# Searching crystals of space group I-4m2 for a chosen band gap

This search goes through 12 crystals of space group I-4m2 to find one whose band gap is 1.6 eV, within 0.2 eV. Candidates are run one at a time with HSEsol in VASP 6.6.1. The crystal structures were relaxed beforehand with PBEsol, a different method from the one used for these values.

We already have the mean atomic mass for all candidates, as listed here.

| candidate | mean atomic mass (u) |
|---|---|
| Al3Sb2As | 66.56 |
| ZrHfSi2O8 | 37.82 |
| In3As2N | 84.72 |
| Hf2SiSnO8 | 52.65 |
| Al3BiAs2 | 73.30 |
| PbSb2Te4 | 137.30 |
| Al3As2N | 40.80 |
| GeSb2Se4 | 90.29 |
| Si9Sn | 37.15 |
| Hf2TiSiO8 | 46.74 |
| Al3SbAs2 | 58.76 |
| Ga3AsP2 | 57.67 |

Earlier results for crystals of space group I-4m2 show that those with a higher mean atomic mass mostly have a smaller band gap. This guides which candidate to try next.

Our first calculation, for In3As2N, gives a band gap of 0.0 eV.

That is too low, so the next candidate has a lower mean atomic mass: Al3SbAs2, with 58.76 u. It gives 1.7 eV.

This is the crystal the search was looking for.